Screening of crystals that contain nitrogen for a set effective hole mass

The aim is to find, among 14 crystals that contain nitrogen, one with an effective hole mass of 0.71 mₑ, within 0.04 mₑ. Candidates are calculated one at a time with r2SCAN in VASP. All calculations start from structures relaxed with PBEsol.

For the candidates, earlier calculations provide the band gap listed here.

```
candidate	structure	band gap (eV)
Sc5InN6	P2/m	0.900
YScAl2N4	P1	1.470
Y2Sc2GaN5	R3m	0.761
YSc3InN5	Cm	1.121
YGaN2	P-4m2	0.832
Y3Sc2InN6	Cm	1.053
YAl4N5	R-3m	0.743
ScAl6GaN8	P1	4.242
Al6GaN7	R3m	3.415
Sc2AlInN4	R-3m	1.811
AlInBN3	P3m1	1.292
ScBiN2	C2/m	0.530
Al2GaBN4	Pm	4.213
YSc2N3	Immm	0.370
```

In earlier results for crystals that contain nitrogen, crystals with a larger band gap mostly show a larger effective hole mass, and the candidates are chosen accordingly.

For the first candidate, Y2Sc2GaN5, the result is 0.64 mₑ.

Sc5InN6 follows, as its band gap of 0.900 eV is larger and the last result was too low. The result is 0.47 mₑ.

Sc5InN6 moved the result away from the target. Band gap is evidently not the only factor, and the search continues. Since the result is too low, Sc2AlInN4 is chosen for its larger band gap (1.811 eV). It gives 0.65 mₑ.

Too low. Next comes Al6GaN7, whose band gap is larger at 3.415 eV, and it gives 0.73 mₑ.

This matches the target of 0.71 mₑ within the tolerance, and after four runs the crystal sought has been found.